Finding the biaxial strain in the (111) plane that gives Si3N4 (I-43d) a target electronic permittivity

At which biaxial strain in the (111) plane does Si3N4 (I-43d) attain an electronic permittivity of 4.360, within 0.007? r2SCAN calculations in the unnamed plane-wave code address this. Prior to these calculations, the geometries were relaxed using PBE. We considered exclusively the values -3, -1.5, 0, +1.5 and +3 %.

Starting from 0 %, the result is 4.414.

Above target after one run, the search continues at +1.5 %, with a result of 4.462.

Following a straight line through the latest pair of runs points to roughly -1.7 %. The calculation at -1.5 % returns 4.380.

Moving further in the same direction, we run at -3 % and obtain 4.363.

This value is within the tolerance, and the search stops here after four runs.